### Selection of a crystal from crystals of four elements by its effective electron mass

The question is which of 14 crystals of four elements has an effective electron mass of 0.40 mₑ, within 0.05 mₑ. The effective electron mass is calculated for one candidate at a time with PBE in SIESTA. All structures were relaxed with PBEsol before these calculations were carried out.

From earlier calculations, band gap is available for every candidate and is given in the table below.

| candidate | structure | band gap (eV) |
|---|---|---|
| Al4GaIn3O12 | R3 | 2.8 |
| BaTi2PbO6 | Pm | 1.9 |
| NaLiB2Cl8 | Amm2 | 5.6 |
| Ca4SbPO | I4mm | 1.1 |
| La4ZrHf2O12 | R-3 | 4.1 |
| La4Zr2HfO12 | R-3 | 4.1 |
| MgZnAl4O8 | F-43m | 4.6 |
| AlGaIn2O6 | Cm | 1.7 |
| LaYSi2O7 | C2 | 4.9 |
| Zn5CdTe5Se | P3m1 | 0.7 |
| ZnGa4CdO8 | F-43m | 2.1 |
| BaZr2PbO6 | Pmm2 | 3.3 |
| ZrSn2Pb3O9 | Cm | 2.9 |
| B3PC6N2 | P1 | 1.8 |

Previous results on crystals of four elements were used as a guide. For these, a larger band gap has mostly been accompanied by a larger effective electron mass. Starting with Ca4SbPO, a value of 0.23 mₑ is found. The value is too low. A candidate with a larger band gap, B3PC6N2 at 1.8 eV, was calculated next and yields 0.43 mₑ. This is therefore the crystal that was being looked for, with the target of 0.40 mₑ met within tolerance.